The search seeks, among 10 crystals that contain tungsten, one with a volume per atom of 17.156 Å³ to within 0.070 Å³, calculating each candidate in turn with PBE+D3(BJ) in VASP. For each candidate the mean atomic mass is known beforehand:

| candidate | structure | mean atomic mass (u) |
|---|---|---|
| ReWMo2S8 | Imm2 | 68.2 |
| W2Se3S | P-3m1 | 106.1 |
| Nb3WS8 | Imm2 | 59.9 |
| ZrWTe2S2 | P-6m2 | 99.1 |
| VW3Se3S5 | P3m1 | 83.3 |
| Ta2WMoS8 | Cm | 74.8 |
| WMoSe3S | Pmn2_1 | 91.5 |
| TaReW2S8 | P-6m2 | 82.6 |
| Re2W2SeS7 | Pm | 87.0 |
| WMoSeS3 | Cm | 75.8 |

The choice is guided by earlier results for crystals that contain tungsten, in which the volume per atom is mostly larger where the mean atomic mass is higher. For WMoSeS3, the first candidate, the volume per atom comes out as 17.940 Å³. Too high, so the search turns to a lower mean atomic mass, choosing ReWMo2S8 (68.2 u), which gives 17.173 Å³. It is thus the crystal sought, found after two runs.